At which biaxial strain in the (111) plane does the in-plane stress of Si (diamond) come to -1.96 GPa, within 0.40 GPa? Calculations with PBE in VASP 6.6.1 answer this. Runs are available only at the following settings: -2, -1, +1 and +2 %.

Starting at +1 %, the calculation gives 2.04 GPa. At this point the value is too high. We know that more stretching needs more tensile stress. Following that, the next choice is -2 %, and the result is -4.52 GPa. The last two runs, joined by a straight line, give an estimate of about -0.8 %. The next run therefore goes to -1 %, the nearest available setting, giving -2.19 GPa. That is within the tolerance, so the search ends here.